Aim of this series: the pressure giving CuIrAs2I2 (P2_1/c) a lattice parameter c of 6.253 Å within 0.005 Å, found from runs with LDA in SIESTA. Only the settings 0, 2, 4 and 8 GPa were available for runs.

Started at 0 GPa. Result: 6.309 Å. The value so far was too high. Since pressure usually shortens the lattice parameters, the next run used 2 GPa, on the side this pointed to, and gave 6.280 Å. Fitting a straight line to the last two runs gave about 3.9 GPa. The closest setting on hand, 4 GPa, was run next and gave 6.253 Å. The search ended here, since the result was inside the tolerance. Total: three runs.